This search finds the biaxial strain in the (001) plane for which ZnO (P4_2/mnm) reaches a volume per atom of 12.92 Å³, with a tolerance of 0.02 Å³. Runs use vdW-DF-cx in SIESTA 5.4.2. Permitted settings for the runs are 0, +1, +2 and +3 %. Intermediate values are not available.

A first calculation at 0 % yields 12.58 Å³. The current value is too low, and stretching a crystal usually gives it more volume. The search therefore moves to +2 %. The result there is 12.81 Å³. A straight-line estimate gives about +3.0 %. The nearest setting, +3 %, yields 12.92 Å³. The target is met within the tolerance, which ends the search.